Which of 12 phosphorus-doped crystals has a change in volume per atom of 4.3 %, within a tolerance of 0.2 %? To answer this, the change in volume per atom is computed for each candidate in turn with PBEsol in the unnamed code. Previous calculations have established the distance to the site's neighbours of each candidate, and these values are summarized in the table.

| candidate | crystal structure | defect | mean distance to neighbours (Å) |
|---|---|---|---|
| Sn | diamond | P-doped, cell of 32 atoms | 2.655 |
| Hf3CN2 | Immm | P-doped, cell of 30 atoms | 2.423 |
| TaCr3CN3 | P3m1 | P-doped, cell of 32 atoms | 2.286 |
| CaTa4O11 | P6_322 | P-doped, cell of 32 atoms | 2.512 |
| Si3C | Imm2 | P-doped, cell of 32 atoms | 1.935 |
| BiVO4 | I4_1/amd | P-doped, cell of 36 atoms | 2.194 |
| SiGe6Sn5 | P31m | P-doped, cell of 36 atoms | 2.579 |
| Sr2TiGeO6 | Fm-3m | P-doped, cell of 40 atoms | 2.182 |
| HfS2 | I4_1/amd | P-doped, cell of 24 atoms | 2.562 |
| TiFe4Si3 | P4/mmm | P-doped, cell of 32 atoms | 2.340 |
| NbSi3C4 | P3m1 | P-doped, cell of 32 atoms | 2.331 |
| Th2SeN2 | I4/mmm | P-doped, cell of 25 atoms | 3.694 |

The choice of candidates rests on earlier findings for phosphorus-doped crystals, according to which their distances to the site's neighbours and changes in volume per atom mostly vary in opposite directions.

The first calculation concerns P-doped HfS2 and yields a change in volume per atom of −0.7 %. The value lies below the target. The next candidate is therefore P-doped Sr2TiGeO6, with a smaller distance to the site's neighbours of 2.182 Å, and its calculation yields 4.4 %. With this value the search is complete, as this crystal meets the requirement.